We look for a crystal with a minimum direct gap of 3.126 eV within 0.100 eV among 13 crystals that contain tin. Each candidate gets its own PBE+rVV10L calculation in VASP. All structures were relaxed with PBE before these calculations. The candidates and their known mean atomic masses:

```
candidate            structure  mean atomic mass (u)
Zr3SnO8                  I-42m                    43
Ge3Sn2Te5                 C2/m                   109
Ba2SrTi2SnO9              Cmmm                    48
HfSnO4                    P2/c                    60
TiSnPb2O6                  R3m                    68
SrSnO3                  P4/mbm                    51
Si3SnO8                   Fmm2                    28
SrSnO3        cubic perovskite                    51
SrSnO3                  I4/mcm                    51
Sr2TiSnO6                 Amm2                    44
TiSnPb2O6               P4/mmm                    68
Ge3Sn2Te5                   Cm                   109
TiSnPb2O6                 P4mm                    68
```

Among crystals that contain tin, a higher mean atomic mass mostly goes with a smaller minimum direct gap, according to earlier results. This guides our choice of candidates.

The first candidate is Si3SnO8, and its minimum direct gap comes out as 3.292 eV.

The result exceeds the target. Next comes Zr3SnO8, whose mean atomic mass is higher at 43 u, and it yields 3.749 eV.

The result for Zr3SnO8 moves away from the target, against the rule of thumb, so the mean atomic mass is not all that counts. The search continues. Since the value is too high, we choose SrSnO3 (P4/mbm), with a higher mean atomic mass of 51 u, and obtain 1.981 eV.

We need a lower mean atomic mass and take Sr2TiSnO6, with 44 u. It returns 3.126 eV.

That matches the target 3.126 eV within the tolerance, and the search stops at this crystal after four runs.